# Target elastic constant C44 among crystals that contain platinum

Task: find which of 11 crystals that contain platinum has an elastic constant C44 of 38.6 GPa, within 4.0 GPa. The elastic constant C44 is calculated for one candidate at a time with PBEsol in VASP 6.6.1.

Each candidate's volume per atom, as obtained in earlier calculations, is given here.

| candidate | volume per atom (Å³) |
|---|---|
| Pt3N (P6_322) | 13.4 |
| Rb2PtSi2 (P-3m1) | 39.7 |
| NiPt2W (P4/mmm) | 14.0 |
| Ti2Pt (antifluorite) | 18.4 |
| NbPtSi (half-Heusler) | 17.5 |
| K2PtI4 (P4/mmm) | 41.0 |
| ZrPtGe2 (P4/nmm) | 17.0 |
| TaAlPt (half-Heusler) | 18.1 |
| NiPt2Sn (P4/mmm) | 15.0 |
| LiAl2Pt (Heusler) | 13.8 |
| Pt2Si (P-62m) | 14.4 |

Earlier results for crystals that contain platinum indicate that those with a larger volume per atom mostly have a lower elastic constant C44, and the search uses this.

Run 1: Rb2PtSi2, giving 0.5 GPa. This is too low, so the next candidate has a smaller volume per atom: Ti2Pt, with 18.4 Å³. It gives 25.7 GPa. The result lies below the target, so the search moves to a smaller volume per atom. Pt2Si, at 14.4 Å³, gives 100.6 GPa. Linear estimate: volume per atom of about 17.7 Å³. Nearest remaining candidate: NbPtSi (17.5 Å³), giving 39.8 GPa. This is the crystal being looked for. The search ends after four runs.